## Finding a target effective electron mass among crystals that contain magnesium

Question: which of 11 crystals that contain magnesium has an effective electron mass of 0.203 mₑ, within 0.010 mₑ? The effective electron mass is calculated with PBEsol in GPAW 26.7.0, one candidate at a time.

From earlier calculations, the band gap is known for every candidate. It is listed below.

```
candidate      structure  band gap (eV)
BaMg2S3             Cmcm          2.694
MgV2O6              C2/m          2.514
NaLaMg4As4          P2/m          0.833
MgCd2HgSe4         I-42m          0.632
Mg5HgTe5S             Cm          1.502
Mg2Ag4SiGeTe8         C2          0.362
Mg3TeSe2          P6_3mc          1.676
Mg2PBr               R3m          0.335
Mg3Zn3Cd2O8           Cm          0.601
Mg4ZnCdO6             P1          1.948
MgZn2CdSe3S           Cm          1.304
```

Among crystals that contain magnesium, earlier results link the two properties. When the band gap is larger, the effective electron mass is mostly larger. The choice follows this. The first candidate is BaMg2S3. Its effective electron mass comes out at 0.366 mₑ. Too high. Next comes a crystal with a smaller band gap, MgV2O6 (2.514 eV). Result: 2.660 mₑ. For MgV2O6 the value went the wrong way. The rule of thumb failed here. The band gap is not the only factor. The search continues. Since the result is too high, the next candidate has a smaller band gap. This is Mg2PBr, with 0.335 eV. Its result: 0.163 mₑ. From the last two results, a straight line gives a band gap of about 0.370 eV. The candidate Mg2Ag4SiGeTe8, at 0.362 eV, is nearest. It gives 0.082 mₑ. Mg2Ag4SiGeTe8 breaks the rule of thumb. Its result lies further from the target. Other factors besides the band gap matter. The search continues. Since the result is too low, the next candidate has a larger band gap. This is Mg3Zn3Cd2O8, with 0.601 eV. Its result: 0.203 mₑ. That is close enough to 0.203 mₑ. This crystal is the answer.